Using HSE06 in the unnamed plane-wave code, we searched for the strain along [110] under uniaxial stress giving a volume per atom of 21.84 Å³ for AgGaS2 (I-42d), to within 0.01 Å³. The search was limited to the settings for which runs were possible, namely -1.2, 0, +1.2 and +2.4 %.

A first run at −1.2 % gave 21.69 Å³. So far the value had been too low. As stretching a crystal usually gives it more volume, the search continued at +1.2 %, where the result was 21.85 Å³.

The value was within the tolerance, which ended the search. An interpolation between the runs placed exactly 21.84 Å³ at about +1.05 %.